Which of the crystals that contain copper meets the c-axis lattice thermal conductivity at 300 K requirement

We look for a crystal with a c-axis lattice thermal conductivity at 300 K of 10.1 W/(m K), within 0.6 W/(m K), among 12 crystals that contain copper. Candidates are calculated one at a time with PET-OMAD-S, using UPET 0.3.1. The table below lists the mean atomic mass of each candidate, which is already known.

```
candidate   structure  mean atomic mass (u)
In2CuAsTe2      I-4m2                   104
In2CuAsS2       I-4m2                    72
Cu2ZnSnS4         I-4                    55
Cu3SbSe4        I-42m                    79
ZnCu2GeS4         I-4                    49
Cu3SbTe4        I-42m                   103
YCuO2        P6_3/mmc                    46
In2CuAsSe2      I-4m2                    88
ZnCu2GeTe4        I-4                    97
Zn2InCuS4       I-42m                    55
Zn2GaCuS4       I-42m                    49
Cu3SbS4         I-42m                    55
```

Earlier results for crystals that contain copper show that those with a higher mean atomic mass mostly have a lower c-axis lattice thermal conductivity at 300 K. This guides the choice of candidates.

1. We start with Cu3SbSe4, which gives 3.4 W/(m K).
2. Since the value is too low, the next choice is Cu2ZnSnS4, with a lower mean atomic mass of 55 u. The result is 10.0 W/(m K).

This crystal meets the requirement, and the search ends here.